Searching crystals that contain vanadium for a given elastic constant C44

Among 9 crystals that contain vanadium, I look for one with an elastic constant C44 of 37.1 GPa, allowing 5.0 GPa either way. Each candidate is calculated separately with PET-OMat-S in UPET. From earlier calculations I already know the formation energy of each candidate:

```
candidate,structure,formation energy (eV/atom)
VCo2Pd2Ge,P-6m2,-0.03
V3Mo5,Im-3m,-0.11
VPd2Pb,Heusler,-0.01
VIrSi,P-62m,-0.61
VBC,P-6m2,-0.17
GdV2Ge2,I4/mmm,-0.53
Ta3VCrC5,R3m,-0.41
V7Fe6,R-3m,-0.12
Sc5VN6,P-3m1,-1.81
```

For crystals that contain vanadium, earlier results suggest that the elastic constant C44 is mostly lower where the formation energy is higher. I let this guide the search.

I begin the search with VCo2Pd2Ge and obtain an elastic constant C44 of 23.9 GPa. Too low, so the next candidate should have a lower formation energy. I pick VBC, with -0.17 eV/atom, which gives 35.8 GPa. This candidate is the one I wanted, found after two runs.